At which biaxial strain in the (001) plane does the in-plane stress of TiTaCo2Rh2Ru2 (Pmmm) reach -9.113 GPa, within 0.900 GPa? Calculations with PET-OMAD-S in UPET answer this. The possible settings are -2.4, -1.2, +1.2 and +2.4 %, and no others.

The first run, at +1.2 %, gives 4.457 GPa. The current value is too high. More stretching needs more tensile stress, so -2.4 % is the next choice, and it gives -9.649 GPa.

The target, -9.113 GPa, is met within tolerance, and the search ends. Between the runs, an interpolation puts exactly -9.113 GPa near -2.26 %.